Which of the crystals of space group R-3m that contain oxygen has the wanted Debye temperature

Which of 8 crystals of space group R-3m that contain oxygen has a Debye temperature of 490 K, within 7 K? The Debye temperature is calculated for one candidate at a time, with LDA in GPAW 26.7.0.

The table lists the known mean atomic mass of each candidate:

| candidate | mean atomic mass (u) |
|---|---|
| KYO2 | 40 |
| InCuO2 | 53 |
| SrCaO2 | 40 |
| AlAuO2 | 64 |
| KLaO2 | 53 |
| KScO2 | 29 |
| GaCuO2 | 41 |
| CuScO2 | 35 |

For crystals of space group R-3m that contain oxygen, earlier results help. When the mean atomic mass is higher, the Debye temperature is mostly lower. The choice follows this trend.

We start with SrCaO2. The result is 537 K. Above target, so the search turns to a higher mean atomic mass. GaCuO2 has 41 u and gives 484 K. This is within the tolerance. It is the crystal we were looking for.